We seek, among 15 films with (110) faces that contain molybdenum, a crystal whose surface energy equals 2.4 J/m² to within 0.1 J/m². Each candidate is computed in turn with PBE in Quantum ESPRESSO. Earlier calculations give the mean nearest-neighbour distance of each candidate, as listed below.

| candidate | crystal structure | film | mean nearest-neighbour distance (Å) |
|---|---|---|---|
| MoSiGe(110) | I4mm | 7.0 Å | 2.57 |
| TaMo2(110) | Fmmm | 6.6 Å | 2.63 |
| CoMoSi(110) | half-Heusler | 5.9 Å | 2.33 |
| Mo5As4(110) | I4/m | 20.5 Å | 2.54 |
| Ta2CoMo(110) | Heusler | 4.5 Å | 2.52 |
| Ba2ZnMoO6(110) | Fm-3m | 8.7 Å | 2.11 |
| NiMoSi(110) | half-Heusler | 4.0 Å | 2.35 |
| MoN(110) | I4/mmm | 8.0 Å | 2.01 |
| MoB4(110) | Immm | 7.6 Å | 1.83 |
| Mo6C5(110) | C2/m | 4.4 Å | 2.03 |
| TaW2Mo2(110) | I4/mmm | 9.0 Å | 2.67 |
| WMo3(110) | P4/mmm | 6.7 Å | 2.67 |
| TiMoSi4(110) | F222 | 6.1 Å | 2.45 |
| Ta2W2Mo(110) | I4mm | 6.8 Å | 2.71 |
| WMo(110) | CsCl type | 9.0 Å | 2.68 |

Within films with (110) faces that contain molybdenum, previous results link a larger mean nearest-neighbour distance mostly to a higher surface energy. The next candidate is chosen with this in mind.

We begin with Ta2W2Mo(110), obtaining 3.0 J/m². Since the value is too high, TiMoSi4(110) is tried next, having a smaller mean nearest-neighbour distance of 2.45 Å. It yields 2.3 J/m². The result matches the target of 2.4 J/m², so this crystal is the one sought.